To find the biaxial strain in the (111) plane at which the maximum zone-centre phonon frequency without LO shift of AgCl (rock salt) is 112.22 cm⁻¹, within 1.00 cm⁻¹, I ran a series of calculations with PBE in VASP 6.6.1. I should add that I can only run the calculations at -3, -2, -1 and 0 % and at nothing in between.

To begin with I tried 0 %, which gave 92.70 cm⁻¹.

Since the starting run sat at the extreme end of the range and its result was already too low, the search could only move the other way. I tried -1 % next and got 99.62 cm⁻¹.

A linear estimate from the last two runs gives roughly -2.8 %, and since -3 % is the nearest available setting, I ran that and obtained 111.98 cm⁻¹.

Since this lies within the tolerance, the search was complete after three runs.